# The strain along [001] under uniaxial stress at which Si4Ge5Sn (I-4) reaches a target minimum direct gap

The question here is which strain along [001] under uniaxial stress sets the minimum direct gap of Si4Ge5Sn (I-4) to 1.56 eV, within 0.01 eV, and we answer it with r2SCAN calculations in GPAW 26.7.0. Calculations are possible at -1.6, -0.8, 0, +0.8 and +1.6 % and at no intermediate or further settings.

The first run, at 0 %, gives 1.49 eV. This lies below the target, and a single run does not show which way to go, so we make a second run at -0.8 %, which gives 1.56 eV. With this value inside the tolerance, no further run is needed.